Target: an effective hole mass of 0.98 mₑ, within 0.05 mₑ. Candidates: 11 crystals that contain bismuth. Method: r2SCAN+D3(BJ) in VASP, one candidate per run. Earlier calculations provide the following values of minimum direct gap.

```
candidate	minimum direct gap (eV)
BiI3 (R-3)	2.8
BiBr3 (P2_1/c)	3.1
Bi2TeSe2 (R-3m)	1.0
BiBr (C2/m)	1.0
Bi2Sb4Te9 (Cm)	0.4
BiSI (Pnma)	2.1
Bi3SbTe6 (Pm)	0.6
Bi2Sb4Te3Se6 (C2/m)	0.6
Ge3Bi2O9 (P6_3/m)	3.6
Bi4P2Se3 (P-3m1)	0.5
InBi3S6 (R3m)	1.2
```

The choice follows a trend from earlier results for crystals that contain bismuth: where the minimum direct gap is larger, the effective hole mass is mostly larger.

1. A first calculation, for Ge3Bi2O9, gives 1.47 mₑ.
2. This is too high, so a crystal with a smaller minimum direct gap is next: BiI3, with 2.8 eV. It gives 1.28 mₑ.
3. A linear estimate from the last two results points to a minimum direct gap near 1.5 eV. The closest remaining candidate is InBi3S6 (1.2 eV). Its result is 0.95 mₑ.

This crystal matches the target of 0.98 mₑ. No further candidates are needed.